Screening crystals of space group Pnma by net spin moment per atom

The aim was to find, among 11 crystals of space group Pnma, one whose net spin moment per atom is 2.3 μB to within 0.1 μB, calculating candidates one after another with PBE+U in VASP. Earlier calculations give the volume per atom of each candidate, listed below.

```
candidate   volume per atom (Å³)
CrAgAuO4                    17.0
GdIr2Si                     17.2
GdZn3As3                    21.0
EuNi2Sn3Pb                  22.1
NaTiFeO4                    11.4
EuNiSb                      22.4
EuSiAs                      26.5
NaTiVO4                     11.6
GdScO3                      12.8
Gd3InAu2Pt                  23.9
LuCrO3                      10.9
```

Earlier results for crystals of space group Pnma show that those with a larger volume per atom mostly have a larger net spin moment per atom, which guides the choice among these candidates.

The search began with GdIr2Si, with a result of 1.8 μB. The result is under the target, so the next choice was EuNi2Sn3Pb, with its larger volume per atom of 22.1 Å³. It gives 1.0 μB. The outcome for EuNi2Sn3Pb runs against the rule of thumb, showing that the volume per atom does not account for everything. The search continued. Since the result is too low, we chose EuSiAs, whose volume per atom is larger at 26.5 Å³, and obtained 2.3 μB. The target, 2.3 μB, is thus matched within the tolerance, and the search ends with this crystal after three runs.